Determination of the pressure at which CaC2 (I4/mmm) attains a prescribed lattice parameter a

For CaC2 (I4/mmm), the pressure is sought at which the lattice parameter a amounts to 3.61 Å, with a tolerance of 0.01 Å. Calculations with PBE in GPAW serve to find it. The settings open to calculation are restricted to 0, 5, 10 and 15 GPa.

A first calculation is made at 0 GPa, giving 3.88 Å. Because the current result is too high and pressure usually shortens the lattice parameters, the search proceeds to 10 GPa. The value found there is 3.68 Å.

From a straight line through the two most recent results, the target is expected at about 13.5 GPa. At 15 GPa, the closest setting available, 3.61 Å is obtained. The target is thus met at 15 GPa, with 3.61 Å, after three runs.